## Search among crystals that contain hafnium for a target formation energy

Which of 10 crystals that contain hafnium has a formation energy of -2.570 eV/atom, within 0.100 eV/atom? The formation energy is calculated with PBEsol in VASP, one candidate at a time.

The following table gives the mean atomic mass of each candidate, known before the search.

```
candidate	structure	mean atomic mass (u)
Ba2Hf2P3F3	P-6m2	78.2
Hf2TiIrSi4	Pm	88.7
Hf2Co12P7	P-6	61.0
Hf2GeSnO8	Cm	56.4
Hf6AlSn	Pm-3	152.1
Ca2Hf2S3O3	Fmm2	58.1
HfSiSnC	Pmm2	84.3
HfTiSi4	Amm2	56.4
HfCrCN	R3m	64.1
HfWC	P3m1	124.8
```

For crystals that contain hafnium, earlier results link a higher mean atomic mass to a higher formation energy in most cases. Candidates are chosen with this in mind. The calculation for Hf2TiIrSi4 comes first and yields -0.659 eV/atom. The value is too high. The candidate Hf2GeSnO8 has a lower mean atomic mass, 56.4 u, and its result is -2.604 eV/atom. With this result inside the tolerance, the crystal is identified and the search is complete after two runs.